Goal: among 11 crystals of space group Pmm2, find one whose minimum optical phonon frequency is 172.8 cm⁻¹ within 5.0 cm⁻¹. Calculations use PET-OMat-S in UPET 0.3.1, one crystal at a time.

Earlier calculations give the bulk modulus of each candidate. They are listed below.

\begin{tabular}{lr}
\hline
candidate & bulk modulus (GPa) \\
\hline
HfTaAl4Co6 & 166.32 \\
CuPd5Sn2 & 144.32 \\
ZnBeCd2Se4 & 52.33 \\
AlInAsP & 63.32 \\
AlNi2Sb & 118.27 \\
LuHfNbAl & 90.68 \\
Nb3MoN4 & 328.63 \\
Ga5BSb5As & 51.97 \\
V2SnPbH2 & 79.23 \\
TiTaMo2Si4 & 172.71 \\
MnCoB4 & 275.88 \\
\hline
\end{tabular}

Earlier results show a trend for crystals of space group Pmm2. A higher bulk modulus usually comes with a higher minimum optical phonon frequency. We choose candidates with this in mind.

The first candidate is AlInAsP. Its minimum optical phonon frequency comes out as 79.2 cm⁻¹.

This is too low, so we pick a crystal with a higher bulk modulus: TiTaMo2Si4, at 172.71 GPa. It gives 56.3 cm⁻¹.

TiTaMo2Si4 does not follow the rule of thumb and lands further off. The bulk modulus is not the whole story. We go on. Since the result is too low, the next candidate has a higher bulk modulus: Nb3MoN4, at 328.63 GPa, giving 174.3 cm⁻¹.

This is the crystal we wanted. We stop here.